Which of 13 crystals of space group R3m that contain nitrogen has a density of states near the Fermi level of 0.14 states/eV per atom, within 0.02 states/eV per atom? To find out, we calculate the density of states near the Fermi level for one candidate after another with PBEsol in the unnamed code.

The table below collects the volume per atom for every candidate, taken from earlier calculations.

```
candidate,volume per atom (Å³)
Ti2CN,12.24
WMoN,11.83
HfMo2Si2N5,9.28
Ga3Sb2N5,13.50
HfVCN,10.21
AlSbAsN,20.11
In5P3N2,21.18
ZrTiCN,10.95
TiMoN2,11.74
Ti2GaN,12.67
Zr2VMo2N5,10.40
Ga5As2PN2,17.36
VWCN,9.60
```

To pick candidates, we rely on what earlier results for crystals of space group R3m that contain nitrogen show: those with a larger volume per atom mostly have a lower density of states near the Fermi level.

The first candidate is AlSbAsN, and its density of states near the Fermi level comes out as 0.07 states/eV per atom.

Below target. The next choice is Ga5As2PN2, with a smaller volume per atom of 17.36 Å³. Its result is 0.08 states/eV per atom.

Below target. A candidate with a smaller volume per atom is taken: Ga3Sb2N5, volume per atom = 13.50 Å³, giving 0.18 states/eV per atom.

The search ends here without a match. Going by the results so far and the rule that guided the search, the crystal we are after should have a volume per atom between 13.50 Å³ and 17.36 Å³, but none of the candidates we have not yet tried falls in that range. The closest result came from Ga3Sb2N5, at 0.18 states/eV per atom.